Which pressure yields the wanted lattice parameter a for HfPbSO2 (P4/mmm)

Task: find the pressure at which the lattice parameter a of HfPbSO2 (P4/mmm) reaches 4.032 Å, within 0.007 Å. Calculations with PET-OMAD-S in UPET answer this. Runs are possible only at 0, 5, 10 and 15 GPa.

Run one: 0 GPa, giving 4.086 Å. So far the result is too high, and pressure usually shortens the lattice parameters. That points to 5 GPa, which gives 4.048 Å.

The last step went the right way but not far enough. Next comes 10 GPa, further on. It gives 4.014 Å. The search ends without a match. Between the neighbouring settings 5 GPa and 10 GPa the target of 4.032 Å is crossed, yet both results miss the tolerance. 5 GPa comes closest, at 4.048 Å. Linear interpolation puts the target near 7.4 GPa.